Among 14 crystals of three elements, we look for one with a maximum zone-centre phonon frequency without LO shift of 266 cm⁻¹, to within 3 cm⁻¹. Candidates are calculated one after another with EAM in LAMMPS.

Each candidate comes with its mean atomic mass, which is already known:

| candidate | structure | mean atomic mass (u) |
|---|---|---|
| Fe3Co4Ni5 | P4/mmm | 58 |
| Ni3CuAg2 | P3m1 | 76 |
| Co3Ni4Cu | P3m1 | 59 |
| Fe3Ni3Pt2 | P4mm | 92 |
| CoNi2Cu | Pmm2 | 60 |
| Fe2Co5Ni3 | P3m1 | 58 |
| Co2NiCu3 | P-3m1 | 61 |
| AlCoNi | P3m1 | 48 |
| FeCo4Pt3 | I4/mmm | 110 |
| Al2CuPt | P-3m1 | 78 |
| CoNi6Pt | Fm-3m | 76 |
| FeNi2Pt | Heusler | 92 |
| Al2CoNi | P2_1 | 43 |
| Fe2CoCu | Cmmm | 59 |

For crystals of three elements, earlier results link mean atomic mass and maximum zone-centre phonon frequency without LO shift: where the mean atomic mass is higher, the maximum zone-centre phonon frequency without LO shift is mostly lower. This trend guides the choice.

We start with Fe2Co5Ni3 and obtain 310 cm⁻¹.

This is too high, so the next candidate has a higher mean atomic mass: Al2CuPt, at 78 u. It gives 265 cm⁻¹.

This crystal is the one sought, and the search ends.